## Searching films that contain gallium for a target surface energy

Among 12 films that contain gallium, one with a surface energy of 0.76 J/m² is sought, within 0.04 J/m². The candidates are calculated one by one with PET-MAD-S 1.6+D3(BJ) in UPET 0.3.1.

Previously calculated values of the mean nearest-neighbour distance are shown below. Each row is one candidate.

```
candidate	crystal structure	film	mean nearest-neighbour distance (Å)
AlGa2InSb4(11-20)	P3m1	11.0 Å	2.6579
AlGa5P6(010)	Cm	5.8 Å	2.3235
Al2GaAs2P(010)	Cm	4.0 Å	2.3359
GaInN2(11-20)	P3m1	6.7 Å	1.9380
GaB2As3(100)	Imm2	7.2 Å	2.0972
Al2GaInN4(010)	Cm	8.1 Å	1.8829
Al2Ga2InAs5(010)	Cm	4.1 Å	2.4207
AlGaInSb3(100)	Imm2	11.1 Å	2.6767
Ga3As2P(10-10)	P6_3mc	6.8 Å	2.3566
GaIn4As5(100)	Imm2	8.6 Å	2.5471
AlGa4P5(11-20)	R3m	7.7 Å	2.3253
Ga2AsP(110)	Pmc2_1	10.3 Å	2.3417
```

Earlier results for films that contain gallium show a trend. Those with a larger mean nearest-neighbour distance mostly have a lower surface energy. This trend guides the choice of candidates.

First, Al2GaAs2P(010) is calculated. It gives 0.81 J/m².

The value exceeds the target. The search moves to a larger mean nearest-neighbour distance. Ga3As2P(10-10) has 2.3566 Å and gives 0.77 J/m².

This crystal reaches 0.76 J/m² within the tolerance. The search stops here.